For InP (zinc blende), the thickness of a film with (110) faces that gives an ionisation energy of 5.936 eV, within 0.009 eV, is sought with PBE0@PBE calculations in GPAW 26.7.0. The geometries come from an earlier relaxation with PBE. The search is limited to runs at 4.2, 8.4, 12.6 and 16.9 Å.

A first calculation at 16.9 Å yields 5.914 eV. The first run used the extreme setting and gave a value that is too low, so only settings on one side remain. The next is 8.4 Å, which gives 5.985 eV. The results at 8.4 Å and 16.9 Å bracket the target. At 12.6 Å, between them, the result is 5.936 eV. The result lies within tolerance, and the search is complete after three runs.